Determination of the strain along [11-20] under uniaxial stress that yields a target minimum direct gap in ScGa3O6 (R3)

For ScGa3O6 (R3), the strain along [11-20] under uniaxial stress is sought that yields a minimum direct gap of 3.194 eV, with a tolerance of 0.008 eV. Answers are obtained from PBE calculations carried out with Quantum ESPRESSO 7.5. Calculations could be carried out only at 0, +0.75, +1.5 and +2.25 %.

We begin at 0 %, which gives 3.235 eV.

A result that is too high at the outermost setting leaves only one direction open. The subsequent run therefore used +1.5 %, for which the value was 3.140 eV.

The straight line through the preceding two runs meets the target at roughly +0.65 %. At the nearest available setting, +0.75 %, the result is 3.191 eV.

This falls within the tolerance, and the search is accordingly concluded.

A summary of all runs, arranged in the order in which they were made, is provided below.

| strain (%) | minimum direct gap (eV) |
|---|---|
| 0 | 3.235 |
| 1.5 | 3.140 |
| 0.75 | 3.191 |